To find a crystal with a density of states near the Fermi level of 0.115 states/eV per atom, within 0.010 states/eV per atom, candidates from a set of 12 crystals that contain niobium are calculated one by one. The calculations use r2SCAN in VASP. The table below lists the mean nearest-neighbour distance of each candidate, taken from earlier calculations.

| candidate | structure | mean nearest-neighbour distance (Å) |
|---|---|---|
| Nb3Ir3Si2GeSn | Pm | 2.50 |
| NbWSi2 | Pmc2_1 | 2.51 |
| TaNb4CN4 | Amm2 | 2.22 |
| NbAsP | C2/m | 2.49 |
| NbAg7 | Im-3m | 2.84 |
| NbCo2Pt | P4/mmm | 2.63 |
| TaNbN | Cm | 2.15 |
| NbFe3 | Fm-3m | 2.57 |
| ZrNbGe2O6 | Amm2 | 1.93 |
| NbAs | NiAs type | 2.63 |
| NbMo | Cmme | 2.73 |
| TaNbN2 | C2/m | 2.14 |

The choice of candidates is guided by earlier results for crystals that contain niobium. In these, a larger mean nearest-neighbour distance has mostly come with a higher density of states near the Fermi level.

1. For the first candidate, NbMo, the calculation gives 0.634 states/eV per atom.
2. Too high, so the next choice is NbAsP, whose mean nearest-neighbour distance is smaller (2.49 Å). The result is 0.108 states/eV per atom.

With this result the search is complete. It took two runs in total.